Target: a band gap of 1.67 eV, within 0.10 eV. Candidates: 13 crystals of space group Cm. Method: vdW-DF in SIESTA 5.4.2, one calculation per candidate. Before these calculations, the crystal structures were relaxed with PBE. Each candidate's mean atomic mass is already available. Here they are.

| candidate | mean atomic mass (u) |
|---|---|
| ZrHfSiGeO8 | 41.5 |
| ScAl3O6 | 22.2 |
| MnFePt | 102.0 |
| LaTa2AlS8 | 65.4 |
| AlGa4As5 | 68.0 |
| HfNbSiGeO8 | 41.7 |
| LaYTa2S8 | 70.5 |
| Ga2AsP | 61.3 |
| Al3InO6 | 29.2 |
| MnFePd | 72.4 |
| LaScTa2S8 | 66.9 |
| MnFeNi | 56.5 |
| Al2AsP | 40.0 |

For crystals of space group Cm, earlier data suggest the mean atomic mass and the band gap mostly move in opposite directions: a higher mean atomic mass usually means a smaller band gap. This steers the search.

1. For the first candidate, Ga2AsP, the calculated band gap is 0.86 eV.
2. Too low, so the next pick has a lower mean atomic mass. That is HfNbSiGeO8, at 41.7 u, and it comes out at 0.00 eV.
3. The result for HfNbSiGeO8 moved away from the target, against the rule of thumb, so mean atomic mass is not all that counts. The search goes on. Since the value falls short, we turn to ScAl3O6, with a lower mean atomic mass of 22.2 u. The result is 4.36 eV.
4. Joining the last two results with a straight line suggests a mean atomic mass near 34.2 u. Among those left, Al3InO6 is nearest with 29.2 u. It comes out at 2.68 eV.
5. By a straight line through the two latest points, the target corresponds to a mean atomic mass of about 33.4 u. We pick Al2AsP, at 40.0 u, and get 1.74 eV.

This is the crystal we were looking for, found after five runs.